At which share of Zn replaced by Be does ZnSe (zinc blende) have a volume per atom of 18.212 Å³? A deviation of up to 0.300 Å³ is accepted. The search uses PBEsol calculations run in VASP. The set of accessible settings is limited to 0, 25, 50, 75 and 100 %.

At 0 %, the first run gives 22.402 Å³.

The first run used a setting at one end of the range. Its result was too high. Only settings on one side now remain. The next run uses 25 %. It gives 20.938 Å³.

A straight line through the last two runs reaches the target at about 72 %. The nearest available setting is 75 %. It gives 18.243 Å³.

The target of 18.212 Å³ is met within the tolerance. The search stops here.